For GeC (Pm), I need the strain along [100] under uniaxial stress that brings the volume per atom to 12.736 Å³, within 0.005 Å³. The runs use PET-OMat-S in UPET. I can only run the calculation at -1, -0.5, 0, +0.5 and +1 %.

I begin with -0.5 % and get 12.690 Å³. So far the result is too low. I know that stretching a crystal usually gives it more volume. That points to +0.5 %, and there I got 12.735 Å³. That is within the tolerance, so I stop here.